From a set of 8 films with (11-20) faces, a crystal with an ionisation energy of 4.051 eV (tolerance 0.090 eV) is sought. The calculations are carried out with r2SCAN in the unnamed code, for one candidate at a time. The band gap of each candidate is known from earlier calculations and is listed below.

| candidate | crystal structure | film | band gap (eV) |
|---|---|---|---|
| AlBN2(11-20) | P3m1 | 5.7 Å | 2.9 |
| ZnSe(11-20) | wurtzite | 4.0 Å | 3.2 |
| RbBrO3(11-20) | R3m | 9.2 Å | 4.7 |
| Al4GaAsP4(11-20) | R3m | 3.9 Å | 2.5 |
| Sc6TeO12(11-20) | R-3 | 9.2 Å | 3.8 |
| Ga4BSb2As3(11-20) | R3m | 4.0 Å | 1.5 |
| ScGa3C3(11-20) | P-6m2 | 8.6 Å | 0.6 |
| SrCaCu2P2(11-20) | P-3m1 | 4.0 Å | 1.1 |

In earlier results for films with (11-20) faces, those with a larger band gap have, for the most part, a higher ionisation energy. The selection of candidates takes this into account.

The search begins with Sc6TeO12(11-20), for which the calculated ionisation energy is 5.463 eV. That is too high, so the next candidate has a smaller band gap: Al4GaAsP4(11-20), at 2.5 eV. It gives 6.153 eV. The result for Al4GaAsP4(11-20) moved away from the target, contrary to the rule of thumb, which shows that the band gap alone does not decide the outcome. The search continues. With the value too high, ScGa3C3(11-20) is chosen next for its smaller band gap of 0.6 eV. The calculation returns 4.008 eV. This lies within the tolerance around the target of 4.051 eV, so this crystal is the one sought. The search required three runs.